For a set of 13 crystals that contain tellurium, a candidate with a reflectance at 589 nm of 63 %, within 2 %, was sought. The calculations were performed with GPAW 26.7.0 and PBEsol, one candidate at a time.

Below, the band gap known from earlier calculations is tabulated for each of the candidates.

```
candidate           band gap (eV)
Ge3Te2Se (I4/mmm)           0.000
Ge8TeSe2S5 (Cm)             0.227
AlGaTeS2 (Imm2)             1.891
Al2TeS2 (I4_1md)            2.551
SnTe (rock salt)            0.000
Cu2HgGeTe4 (I-42m)          0.000
AlInTe2 (I4/mcm)            0.000
InTe (rock salt)            0.000
Cu2HgSnTe4 (I-4)            0.000
Ag4TeS5 (I4/m)              0.000
CdCu2SiTe4 (I-42m)          0.390
Al3GaTe2Se2S2 (P1)          1.748
AlAgTe2 (Amm2)              0.000
```

The choice of the next candidate was based on earlier results for crystals that contain tellurium, according to which a larger band gap is mostly accompanied by a lower reflectance at 589 nm.

1. Initially, Ge3Te2Se was calculated, and its reflectance at 589 nm was found to be 76 %.
2. A crystal with a larger band gap was required, since the result was too high. For CdCu2SiTe4, with 0.390 eV, the calculation yielded 35 %.
3. According to a linear estimate, the target corresponded to a band gap of about 0.124 eV. The next candidate was Ge8TeSe2S5 (0.227 eV), which gave 63 %.

With this value, the crystal sought was found, and no further candidates were examined.